Looking for a target defect formation energy among point defects in crystals that contain lithium

The goal: among 8 point defects in crystals that contain lithium, find a defect formation energy of 1.24 eV. Within 0.09 eV is fine. The defect formation energy comes from r2SCAN+rVV10, run in the unnamed plane-wave code, candidate by candidate.

We already know the outward shift of the neighbours of each candidate from earlier calculations. Here they are.

\begin{tabular}{lrrr}
\hline
candidate & crystal structure & defect & mean outward shift of neighbours (Å) \\
\hline
LiAsSe2 & C2/m & Se vacancy (6-fold site), cell of 31 atoms & -0.1 \\
Li2VAlO4 & Pmmn & Li vacancy, cell of 31 atoms & 0.1 \\
LiNi2P2 & I4/mmm & Ni vacancy, cell of 24 atoms & 0.0 \\
Li3AlGa2Se3S3 & Cm & Li vacancy (site 2 of 2), cell of 35 atoms & 0.0 \\
LiSc2Co & Heusler & Li-on-Sc antisite, cell of 32 atoms & 0.0 \\
LiBiO3 & R-3 & Bi vacancy, cell of 39 atoms & 0.2 \\
Li2Ga4PtRh & R-3m & Li vacancy, cell of 31 atoms & -0.1 \\
LiMg14Sn & Amm2 & Li-on-Mg antisite (site 7 of 7), cell of 32 atoms & 0.0 \\
\hline
\end{tabular}

For point defects in crystals that contain lithium, a larger outward shift of the neighbours mostly goes with a higher defect formation energy. That is what earlier results show. So it guides our choice.

Let's begin with the Se vacancy in LiAsSe2. We get 1.05 eV.

That's below the target. We go for a larger outward shift of the neighbours: the Ni vacancy in LiNi2P2, with 0.0 Å. Result: 1.29 eV.

So this is the crystal we were looking for.